**Finding a wanted effective hole mass among crystals that contain sodium**

We search 9 crystals that contain sodium for one with an effective hole mass of 0.897 mₑ, within 0.020 mₑ. Each candidate is calculated in turn with PW91 in SIESTA. Earlier calculations give the minimum direct gap for every candidate, as listed here.

| candidate | structure | minimum direct gap (eV) |
|---|---|---|
| Na5I2Cl3 | C2/m | 3.609 |
| NaCl | CsCl type | 4.586 |
| Na3LiI4 | P-43m | 4.024 |
| NaI | CsCl type | 2.759 |
| Na2Se | antifluorite | 2.100 |
| NaBr | CsCl type | 3.577 |
| NaI | rock salt | 3.788 |
| NaF | CsCl type | 6.100 |
| Na3BrCl2 | P-6m2 | 3.991 |

Earlier work on crystals that contain sodium shows that their effective hole masses mostly grow with their minimum direct gaps, so the minimum direct gap of a candidate is a fair guide to its effective hole mass. The first candidate is Na5I2Cl3, and its effective hole mass comes out as 1.138 mₑ. The result is above the target. Next is NaBr, with a smaller minimum direct gap of 3.577 eV, which gives 1.013 mₑ. Since the value is too high, we move to NaI (CsCl type), which has a smaller minimum direct gap (2.759 eV). The result is 0.765 mₑ. We did not find the crystal we were looking for. The results and the guiding rule narrow the minimum direct gap down to the range from 2.759 eV to 3.577 eV, yet no untried candidate on our list sits inside it. Of everything computed, NaBr's value of 1.013 mₑ came closest.